The task is to pick from 12 crystals of space group Cm the one whose Fermi velocity is 10.40 ×10⁵ m/s, to within 0.30 ×10⁵ m/s. Each candidate in turn is calculated with PBEsol, using VASP 6.6.1. Each candidate's volume per atom, taken from earlier calculations:

| candidate | volume per atom (Å³) |
|---|---|
| CoNiPd2 | 12.6 |
| Co2RhIr | 12.1 |
| GaAgTeSe | 22.1 |
| MgIn2Sb | 25.4 |
| VMoH | 10.3 |
| AlBSb2 | 19.2 |
| CoNiRu2 | 11.9 |
| HgSnPb2 | 27.5 |
| CoNiPt2 | 12.9 |
| MgIn2As | 24.0 |
| GaGeSn2 | 22.4 |
| Al2CoNi | 11.8 |

Earlier results for crystals of space group Cm link the two properties: a larger volume per atom usually means a higher Fermi velocity. We use this to choose.

CoNiRu2 is tried first. Its Fermi velocity is 3.10 ×10⁵ m/s. This lies below the target. We move to a larger volume per atom and pick HgSnPb2 (27.5 Å³). It gives 10.36 ×10⁵ m/s. HgSnPb2 gives 10.36 ×10⁵ m/s and so meets the target. That took two runs.